## Search among crystals that contain sodium for a given minimum direct gap

Using SCAN in VASP, the minimum direct gap is calculated for candidates from 12 crystals that contain sodium in turn until one lies within 0.200 eV of 3.843 eV. The table lists the formation energy of each candidate, taken from earlier calculations.

```
candidate,structure,formation energy (eV/atom)
NaInF4,R-3m,-2.8725
NaLiTaNbO6,R3,-2.8148
BaNa2SiSe4,I-42m,-1.3532
NaAsCO,R3m,-0.4334
Na6SbAsO8,P23,-1.7975
NaScF4,R-3m,-3.8460
NaGeNO,R3m,-0.2857
BaNa2SiTe4,I-42m,-0.9774
NaCNO,R3m,-1.0896
NaLiO,P6_3/mmc,-1.6897
NaLi2Sb,Heusler,-0.6513
BaNa2SiS4,I-42m,-1.5519
```

The candidates are crystals that contain sodium. For such crystals that contain sodium, earlier results link a higher formation energy with a smaller minimum direct gap in most cases. The choice relies on this link.

For the first candidate, NaInF4, the minimum direct gap comes out as 5.143 eV. The value exceeds the target, so the search moves to a higher formation energy. Na6SbAsO8, at -1.7975 eV/atom, gives 3.207 eV. Since the value is below the target, a crystal with a lower formation energy is chosen next. This is NaLiTaNbO6 (-2.8148 eV/atom), which gives 3.740 eV. The value falls inside the tolerance. This is the crystal the search was for.